Here is the question. At which strain along [100] under uniaxial stress does the maximum zone-centre phonon frequency without LO shift of HfGeO4 (I4_1/a) reach 808 cm⁻¹, within 1 cm⁻¹? We answer it with r2SCAN calculations in the unnamed code. There are runs at -1.2, 0, +1.2 and +2.4 %. Those are the only settings we can use.

Start with +2.4 %. The value comes out at 789 cm⁻¹. At the extreme setting used first, the computed value is too low. The remaining settings lie on a single side, and +1.2 % is taken next. It gives 794 cm⁻¹. The last two runs define a straight line. That line reaches the target around −2.2 %. So we go to −1.2 %, which gives 808 cm⁻¹. This is close enough to 808 cm⁻¹. We are done, after three runs.